**Screening crystals that contain antimony for a crystal with a given minimum direct gap**

To find a crystal among 10 crystals that contain antimony whose minimum direct gap is 1.094 eV, within 0.100 eV, we run PBE calculations in Quantum ESPRESSO for one candidate at a time. The crystal structures had been relaxed beforehand with PBEsol. For each candidate, the mean atomic mass is known in advance, as listed here.

```
candidate     structure  mean atomic mass (u)
K2AgSbCl6         Fm-3m                  52.1
Al2SbP            P-4m2                  51.7
ScPb2SbO6        P4/mmm                  67.7
Al5Ga2Sb2As5        R3m                  63.7
Li5SbO5            C2/m                  21.5
Ge2BiSbS5            Cm                  70.7
Ca4Sb2Se          P-6m2                  69.0
Al2SbAs           P-4m2                  62.7
Al8SbAs7           Pmm2                  53.9
SrSb2O6           P-31m                  47.5
```

Since earlier results for crystals that contain antimony show that a higher mean atomic mass mostly goes with a smaller minimum direct gap, this trend serves as a guide in the search. Starting with SrSb2O6, we obtain 3.448 eV. The value lies above the target, so the next candidate should have a higher mean atomic mass. We choose Ge2BiSbS5 (70.7 u) and obtain 0.272 eV. Joining the two most recent results by a straight line, the target should lie at a mean atomic mass of roughly 64.7 u. We therefore try Al5Ga2Sb2As5 (63.7 u) and obtain 0.447 eV. That falls short, so a crystal with a lower mean atomic mass is next. For Al8SbAs7, with a mean atomic mass of 53.9 u, we find 1.028 eV. It matches the target of 1.094 eV, and the search stops with this crystal.